Which value of the pressure gives Nb2AsP (Pc) the required lattice parameter c

The task: find the pressure at which Nb2AsP (Pc) has a lattice parameter c of 6.225 Å, give or take 0.008 Å. Each trial is a PBE calculation run in GPAW. Keep in mind that results can be obtained for 0, 3, 6 and 12 GPa only, so those are the settings we can check.

As a starting point we take 0 GPa, which gives 6.270 Å. With the result too high, we use a piece of physics: pressure usually shortens the lattice parameters. That puts the next setting at 6 GPa, and the calculation gives 6.187 Å. The last two runs define a straight line that meets the target at around 3.3 GPa. At 3 GPa, the closest setting, we get 6.228 Å. That meets the target: at 3 GPa, the value is 6.228 Å, which is close enough to 6.225 Å. The search took three runs.